Runs with rev-vdW-DF2 in VASP are used to find the number of layers that brings the band gap of SnSe (Pnma) to 0.769 eV, within 0.010 eV. Calculations are available only at 1, 2, 3 and 4 layers.

The first run, at 1 layer, gives 0.980 eV. At the first setting, which lies at one end of those available, the value is too high. It follows that the next candidate is 3 layers. This run gives 0.765 eV. This is within the tolerance, so the search ends after two runs.